**Share of Ti replaced by Nb and the density of TiC (rock salt)**

The question addressed here is at which share of Ti replaced by Nb the density of TiC (rock salt) comes to 6.8 g/cm³, allowing a deviation of 0.1 g/cm³. Calculations with SevenNet-0, run in SevenNet, are used to answer it. Calculations in this data set can be run only at 0, 33.3, 66.7 and 100 %, and no intermediate settings are available.

Starting at 100 %, the value obtained is 7.6 g/cm³. The search began at one end of the settings, where the result turned out too high. Only one direction was left open after that, and the following run, at 66.7 %, gave 6.8 g/cm³. With this the search was complete, since the result is within the tolerance.